The question is which pressure gives Al2O3 (R-3c) an elastic constant C33 of 478.47 GPa, within 2.00 GPa. It was answered by calculations with PBEsol in VASP 6.6.1. Bear in mind that we can only look at 0, 1.5, 3, 4.5 and 6 GPa, since those are the settings for which runs can be done here.

Starting from 0 GPa, the first result is 467.23 GPa. The first run sat at one end of the available settings and its value came out too low. That leaves only the settings on one side, so the next run uses 1.5 GPa, which gives 477.82 GPa. That meets the target within the tolerance, which ends the search after two runs.